# Adjustment of biaxial strain in the (11-20) plane to set the volume per atom of AlGa2InSb4 (R3m)

Sought: the biaxial strain in the (11-20) plane that gives AlGa2InSb4 (R3m) a volume per atom of 32.1 Å³ ± 0.1 Å³. Method: PBE. Program: VASP. Calculations are available only at -1, 0, +1 and +2 %.

An initial calculation at 0 % gives 31.7 Å³.

The result is too low. The next setting, +1 %, was taken on the side indicated by the fact that stretching a crystal usually gives it more volume. It gave 32.1 Å³. This is within the tolerance of the target, and the search ends.